Goal: among 9 crystals of space group P3m1, find one with a longitudinal speed of sound of 6.3 km/s within 0.1 km/s. The longitudinal speed of sound is computed with PET-OMat-S in UPET 0.3.1 for one candidate after another.

For each candidate I already have the mean atomic mass:

\begin{tabular}{lr}
\hline
candidate & mean atomic mass (u) \\
\hline
AlWN2 & 59.71 \\
GeSn2Pb3 & 155.27 \\
CoRhBiAs & 111.44 \\
ZnCd5Se3S3 & 80.04 \\
Zn2Hg2TeS3 & 94.47 \\
Co2NiRu & 69.41 \\
Cd5HgSe4S2 & 95.22 \\
Sr2SbCl & 83.11 \\
InAg2Au & 131.88 \\
\hline
\end{tabular}

Earlier results for crystals of space group P3m1 show that those with a higher mean atomic mass mostly have a lower longitudinal speed of sound. This relation guides the choice among the candidates. The first calculation, for Sr2SbCl, gives a longitudinal speed of sound of 3.1 km/s. Since the result is below the target, I picked a crystal with a lower mean atomic mass: AlWN2, at 59.71 u. It gives 6.3 km/s. This is the crystal I was looking for, so the search ends here.